This search goes through 11 crystals of space group P4/mmm that contain palladium to find a longitudinal speed of sound of 5.97 km/s, within 0.08 km/s. One candidate is calculated at a time, using MACE-MPA-0 in MACE.

Known values of the volume per atom, from earlier calculations, are listed for each candidate below.

<table>
<tr><th>candidate</th><th>volume per atom (Å³)</th></tr>
<tr><td>Fe9NiPd2</td><td>12.601</td></tr>
<tr><td>Fe2CoNi4Pd</td><td>11.851</td></tr>
<tr><td>MnNi6Pd</td><td>11.777</td></tr>
<tr><td>Ni2PdPt</td><td>13.323</td></tr>
<tr><td>CuPdIr4</td><td>16.913</td></tr>
<tr><td>AuPd</td><td>16.765</td></tr>
<tr><td>Al2Pd9Ge</td><td>15.132</td></tr>
<tr><td>FeCoNi5Pd</td><td>11.704</td></tr>
<tr><td>SrPdO2</td><td>14.666</td></tr>
<tr><td>Y3Zn2Pd</td><td>22.516</td></tr>
<tr><td>AgPd</td><td>16.694</td></tr>
</table>

Earlier results for crystals of space group P4/mmm that contain palladium show that those with a larger volume per atom mostly have a lower longitudinal speed of sound. This guides the choice of the next candidate.

The first calculation, for AgPd, gives 3.82 km/s. That is too low, so the next candidate has a smaller volume per atom: FeCoNi5Pd, with 11.704 Å³. It gives 6.10 km/s. A straight line through the last two results reaches the target at a volume per atom near 11.989 Å³. Next is Fe2CoNi4Pd, closest at 11.851 Å³, which gives 5.93 km/s. The result meets the target value 5.97 km/s. This crystal is the one sought, found after three runs.